The target is an elastic constant C33 of 208 GPa, with a tolerance of 7 GPa, and the candidates are 10 crystals of space group R-3. Their elastic constant C33 is calculated individually with PBE in VASP. From earlier calculations, the formation energy of the candidates is as follows.

```
candidate  formation energy (eV/atom)
ZnSiCl6                         -0.91
ZnPbCl6                         -0.75
ZnSnCl6                         -0.91
BaTiAl2O6                       -3.00
Li2TaNbO6                       -2.65
ZnGeCl6                         -0.77
CaSc2SnO6                       -2.82
Zr8O13                          -3.11
MgHfO3                          -3.20
CaSnBi2O6                       -1.71
```

In earlier results for crystals of space group R-3, the formation energy and the elastic constant C33 mostly move in opposite directions, a higher formation energy corresponding to a lower elastic constant C33. This trend directs the search.

Starting with BaTiAl2O6, one obtains 191 GPa. The value lies below the target. Choosing a lower formation energy, the next candidate is MgHfO3 at -3.20 eV/atom, giving 229 GPa. The last two results, connected by a straight line, point to a formation energy of about -3.09 eV/atom. The next candidate is therefore Zr8O13, whose formation energy of -3.11 eV/atom is closest. Its result is 203 GPa. This crystal is therefore the one sought, and the search ends.